The share of In replaced by Ga giving MgZn2In2O6 (R3m) a lattice parameter a of 5.824 Å (within 0.020 Å) is sought. Each run uses MACE-MPA-0+D3(BJ) in MACE. Runs are available only at 0, 25, 50, 75 and 100 %.

Initial setting 100 %, result 5.584 Å. Result of the first run is below the target. That run already sat at the limit of the range, so the search can only move one way. 75 % gives 5.700 Å. A line through the last two results gives about 48 %. Nearest setting is 50 %, result 5.762 Å. From a linear fit to the last two runs, target near 25 %. Closest setting 25 % gives 5.867 Å. Result: no setting qualifies. Closest is 25 % with 5.867 Å. The target of 5.824 Å lies between the values for 25 % and 50 %, two neighbouring settings, and interpolating linearly between them places it at about 35 %.